Screening sheets that contain cadmium for one particular ionisation energy

Which of 12 sheets that contain cadmium has an ionisation energy of 5.998 eV, within 0.090 eV? The ionisation energy is calculated with PBEsol in Quantum ESPRESSO 7.5, one candidate at a time. The following table shows the band gap of each candidate. These values come from earlier calculations.

```
candidate	band gap (eV)
ZnCdCl4	4.105
CaCdCl4	4.108
MnCdBr4	1.603
MnCdBr3Cl	1.693
TiCdBr6	1.453
Sc2CdSe4	1.258
TiCdCl6	2.030
CdPb5O6	2.319
CdHgBr4	2.211
CdHgCl4	2.714
MnCdBr2Cl2	1.827
TiCdBrCl5	1.819
```

Past calculations on sheets that contain cadmium point to a trend. A larger band gap mostly comes with a higher ionisation energy. This guides the choice of candidates. The first calculation is for CdHgBr4. It yields 6.930 eV. That is too high, so the next candidate should have a smaller band gap. The choice is Sc2CdSe4, whose band gap is 1.258 eV. It gives 5.431 eV. A straight line through the last two results puts the target at a band gap of about 1.618 eV. Of the candidates left, MnCdBr4 comes nearest, at 1.603 eV. It gives 5.988 eV. That makes this crystal the answer. It took three runs to find it.